Reaching a set density in SiC (P6_3mc) by changing the biaxial strain in the (11-20) plane

The question is at which biaxial strain in the (11-20) plane the density of SiC (P6_3mc) reaches 3.20 g/cm³, within 0.01 g/cm³. We answer it with PBE calculations in GPAW. Any run has to use one of -1, 0, +1 and +2 %. Settings in between are not available.

At 0 % the result is 3.15 g/cm³.

We are too low at the moment. We know that stretching a crystal usually lowers its density. That points to -1 %, which gives 3.20 g/cm³.

That lands within the tolerance around the target 3.20 g/cm³, and we stop.